Which of 12 crystals of three elements has a band gap of 2.144 eV, to within 0.200 eV? Calculations with mBJ in VASP 6.6.1, one candidate at a time, answer this. The crystal structures were relaxed beforehand with PBEsol.

The mean atomic mass of all candidates is already available, as shown in the following table.

| candidate | mean atomic mass (u) |
|---|---|
| HgCdTe2 (R3m) | 142.1 |
| InCuO2 (P6_3/mmc) | 52.6 |
| Cd2SnO4 (Imma) | 58.2 |
| Cd2TeS (P3m1) | 96.1 |
| LaYO3 (P2_1/m) | 55.2 |
| MgSnO3 (Cm) | 38.2 |
| MgNiF4 (Cmmm) | 26.5 |
| CdPbS2 (P3m1) | 95.9 |
| HfGeO4 (Cmmm) | 52.5 |
| YScO3 (P6_3/mmc) | 36.4 |
| ZrTiO4 (P-4m2) | 33.8 |
| In4SbP3 (P-43m) | 84.2 |

The choice is guided by earlier results for crystals of three elements, in which candidates with a higher mean atomic mass mostly have a smaller band gap.

1. The first candidate is Cd2TeS, and its band gap comes out as 1.271 eV.
2. The result is too low. Choosing a lower mean atomic mass, we take In4SbP3, whose mean atomic mass is 84.2 u, and get 0.808 eV.
3. Against the rule of thumb, In4SbP3 ends up further from the target. The mean atomic mass is therefore only part of the picture, and the search continues. Since the value is too low, a crystal with a lower mean atomic mass comes next. That is LaYO3, at 55.2 u, and it yields 4.964 eV.
4. Since the value is too high, a crystal with a higher mean atomic mass comes next. That is Cd2SnO4, at 58.2 u, and it yields 2.281 eV.

The result meets the target of 2.144 eV, so this is the crystal we wanted.